We now ask at which biaxial strain in the (0001) plane the volume per atom of MgCO3 (R-3c) reaches 9.539 Å³, to within 0.020 Å³, and we answer this with calculations using WC in SIESTA. Here the choice is limited: a run can be performed at -1.5, -0.75, 0, +0.75 and +1.5 %, and at no other setting.

The search opens with a run at 0 %, which gives 9.387 Å³. So far the result is too low. Physics tells us that stretching a crystal usually gives it more volume, and following that hint we move to +1.5 %, where the value comes out at 9.552 Å³. The result therefore lies close enough to the target of 9.539 Å³, and we stop after two runs.